### The biaxial strain in its plane at which NiSb2Te4 (single layer) reaches a given mean nearest-neighbour distance

This part of the data set asks at which biaxial strain in its plane the mean nearest-neighbour distance of NiSb2Te4 (single layer) reaches 2.924 Å, within 0.002 Å. The answer comes from calculations with PBE in SIESTA. Within this data set, results can only be looked up at 0, +1, +2 and +3 %.

A first run is made at +2 %. It gives 2.914 Å.

The current value is too low, and stretching a crystal usually moves its atoms apart. The search therefore moves to +3 %, which gives 2.923 Å.

This is within the tolerance, and the search ends after two runs.